## Which strain along [0001] under uniaxial stress gives Ni3Sn2S2 (R-3m) the required transverse strain

The task is to find the strain along [0001] under uniaxial stress at which the transverse strain of Ni3Sn2S2 (R-3m) reaches -0.815 %, within 0.080 %. LDA calculations in CP2K provide the answer. The setup permits calculations at -2.4, -1.2, +1.2 and +2.4 % and at no other settings.

The first run, at -2.4 %, gives 0.886 %. The current result is too high, and a crystal that is stretched in one direction usually shrinks across it. The search therefore tries +1.2 % next and obtains -0.399 %.

From the last two runs, a linear estimate gives about +2.4 %. The closest setting is +2.4 %, and it gives -0.773 %. That result meets the tolerance, and the search ends after three runs.